## Looking through crystals of space group R3 for a given mean nearest-neighbour distance

The question is which of 9 crystals of space group R3 has a mean nearest-neighbour distance of 1.95 Å, within 0.02 Å. I calculated the mean nearest-neighbour distance for one candidate at a time, with PBEsol in VASP 6.6.1.

This table lists the known mean atomic mass of every candidate.

| candidate | mean atomic mass (u) |
|---|---|
| AlGa2InO6 | 37.72 |
| Hf2ZnHgO6 | 71.89 |
| TiZn2GeO6 | 34.73 |
| FeCuSn2O6 | 45.28 |
| KLiNb2O6 | 32.78 |
| Y2Sc3GaN6 | 38.87 |
| Ag6BiPS6 | 77.11 |
| AlFe2SbO6 | 35.64 |
| Co3Si4Ge | 45.22 |

Earlier results for crystals of space group R3 show that those with a higher mean atomic mass mostly have a larger mean nearest-neighbour distance. I used that to choose among the candidates. I started with Co3Si4Ge, which gives 2.35 Å. That is too high. So the next candidate has a lower mean atomic mass: TiZn2GeO6, at 34.73 u. It gives 1.90 Å. The linear estimate from the last two results points to a mean atomic mass near 35.90 u. The closest remaining candidate is AlFe2SbO6, with 35.64 u. Its result is 1.96 Å. That matches the target of 1.95 Å. The search ends with this crystal, after three runs.